## Tuning the density of MgSe (rock salt) by share of Mg replaced by Sr

The task is to determine the share of Mg replaced by Sr that brings the density of MgSe (rock salt) to 4.484 g/cm³, allowing a deviation of 0.020 g/cm³. Each run is a PBEsol calculation in VASP. Consider only 0, 25, 50, 75 and 100 %, since runs at any other setting are not possible here.

Start with 0 %. The result is 4.243 g/cm³. The first value is too low, and it was obtained at an end of the range. Only one direction is left. Setting 25 % gives 4.265 g/cm³. Right direction, too small a step. At 50 % the calculation gives 4.357 g/cm³. A linear estimate based on the last two runs gives about 85 %. At 75 %, the nearest available setting, the result is 4.484 g/cm³. The result is within the tolerance of the target value, so no further run is needed. The search took four runs.